At which thickness of a film with (100) faces does the mean nearest-neighbour distance of RbLiSe (P4/nmm) reach 2.8311 Å, within 0.0020 Å? Calculations with PBEsol in GPAW 26.7.0 are used to answer this question. Calculations are available only at the following settings: 6.8, 11.4, 16 and 20.5 Å.

The search begins at 20.5 Å, where the result is 2.8459 Å.

Since the first run already used an extreme setting and its result came out too high, there was no choice about the direction of the next step. That step was 11.4 Å, with a result of 2.8047 Å.

The results at 11.4 Å and 20.5 Å bracket the target. A run at 16 Å, which lies between them, yields 2.8299 Å.

With this result inside the tolerance, the search is complete after three runs.